## A crystal of required effective hole mass, sought among crystals that contain sodium

Among 9 crystals that contain sodium, one is sought whose effective hole mass lies within 0.1 mₑ of 1.1 mₑ. The effective hole mass is obtained candidate by candidate from PBEsol calculations in SIESTA 5.4.2. Values of the minimum direct gap from earlier calculations are given for each candidate in the table below.

```
candidate   structure  minimum direct gap (eV)
NaTaO2       P6_3/mmc                     1.35
Na2MgF4        I4/mmm                     5.94
BaNa4S2Br2     P4/mmm                     2.22
Na2SeO           P31m                     1.09
NaLi2Bi       Heusler                     0.46
Na2Se3         Cmc2_1                     0.63
NaScSe2          R-3m                     1.91
NaLi2CuS2       P-6m2                     0.74
Na4LiH5        I4/mmm                     3.74
```

The choice is guided by earlier results for crystals that contain sodium, in which a larger minimum direct gap is mostly accompanied by a larger effective hole mass. Na2SeO is taken first. Its effective hole mass is 2.0 mₑ. The value lies above the target, so NaLi2Bi, whose minimum direct gap of 0.46 eV is smaller, is calculated next, giving 0.1 mₑ. Linear estimation from the last two results points to a minimum direct gap near 0.79 eV. NaLi2CuS2, whose minimum direct gap is 0.74 eV, is the closest left, and it gives 0.6 mₑ. Outcome: no match found. The results gathered, taken together with the rule that steered the search, place the minimum direct gap of the wanted crystal between 0.74 eV and 1.09 eV. No remaining candidate has a minimum direct gap in that interval. Closest result: NaLi2CuS2, with 0.6 mₑ.